Target: a maximum zone-centre phonon frequency without LO shift of 717.2 cm⁻¹ within 30.0 cm⁻¹, among 17 crystals that contain lead. Each candidate is calculated in turn with CHGNet 0.3.0 in the chgnet package. The candidates, with their known mean atomic mass:

```
candidate             structure  mean atomic mass (u)
WSi3Pb3O12                   R3                    57
LuNbPb2O6                P4/mmm                    78
SnPbTe2                    Pmm2                   145
SnPb3S4                    Cmmm                   109
Hg3WPb3Sb2O14              P321                    82
Cd3WPb3Sb2O14              P321                    70
PbTe                  NiAs type                   167
PbTe                  rock salt                   167
PbTiO3                     Amm2                    61
HfPbO3         cubic perovskite                    87
TiRu2PbO6                    R3                    55
SrFePbBiO6                F-43m                    66
LuPb2AsO6                P4/mmm                    76
MnPbAsF                  P4/nmm                    89
Ti3WPb3O12                   R3                    60
LuVPb2O6                 P4/mmm                    74
CaNbFePbO6                F-43m                    49
```

In earlier results for crystals that contain lead, the maximum zone-centre phonon frequency without LO shift is mostly lower where the mean atomic mass is higher. Candidates are chosen accordingly. The search starts with Ti3WPb3O12, whose maximum zone-centre phonon frequency without LO shift comes out as 788.1 cm⁻¹. Too high, hence a higher mean atomic mass. Cd3WPb3Sb2O14, at 70 u, gives 698.9 cm⁻¹. This crystal meets the target 717.2 cm⁻¹ within the tolerance and ends the search after two runs.